Locating a target maximum atomic spin moment within a set of films that contain zinc

We sought which of 11 films that contain zinc has a maximum atomic spin moment of 7.041 μB, within 0.200 μB, calculating the maximum atomic spin moment one candidate at a time with PBE in VASP 6.6.1. Earlier calculations provide the mean nearest-neighbour distance for every candidate, as summarized below.

| candidate | crystal structure | film | mean nearest-neighbour distance (Å) |
|---|---|---|---|
| ZnNiO2(001) | – | 8 Å, Zn at the surface | 2.10 |
| MnZn2Ni3(110) | – | 12 Å, Mn at the surface | 2.50 |
| ZnFeNiSn(110) | P4mm | 6.4 Å | 2.54 |
| ZnCo(10-10) | NiAs type | 9.0 Å | 2.47 |
| GdZn(110) | CsCl type | 5.1 Å | 3.02 |
| Mg3Zn2Cu3O8(100) | – | 8 Å, Cu at the surface | 2.08 |
| ZnFeNi2(110) | – | 8 Å, Fe at the surface | 2.47 |
| MnZn3O4(10-10) | – | 11 Å, Mn at the surface | 1.96 |
| Zn2CuO3(110) | – | 10 Å, Cu at the surface | 1.93 |
| Zn3CuO4(10-10) | – | 11 Å, Cu at the surface | 1.94 |
| ZnFeCo2(110) | P4/mmm | 4.0 Å | 2.41 |

For films that contain zinc, earlier results indicate that the maximum atomic spin moment is mostly larger where the mean nearest-neighbour distance is larger. We use this to guide the choice. The search starts with ZnNiO2(001), which yields a maximum atomic spin moment of 1.524 μB. Being too low, this led us to a candidate with a larger mean nearest-neighbour distance, namely ZnFeNiSn(110) (2.54 Å), for which the calculation gives 2.604 μB. Since the result falls short of the target, we moved to a larger mean nearest-neighbour distance and calculated GdZn(110) (3.02 Å), obtaining 6.937 μB. With this result, the search has found the crystal it was looking for, after three runs.